**Determination of the biaxial strain in the (0001) plane at which LiNbNCl (P-6m2) attains a specified volume per atom**

The aim is a volume per atom of 13.03 Å³ (tolerance 0.03 Å³) for LiNbNCl (P-6m2), to be reached by adjusting the biaxial strain in the (0001) plane. All runs are carried out with the unnamed code at the PBE+D3(BJ) level. Calculations are available only at the settings 0, +0.8, +1.6 and +2.4 %.

The search is begun at 0 %, where 12.68 Å³ is found. A value that is too low has been obtained up to this point. Given that stretching a crystal usually gives it more volume, the next run is made at +1.6 %. The result is 13.04 Å³. With this result inside the tolerance, the search is complete after two runs.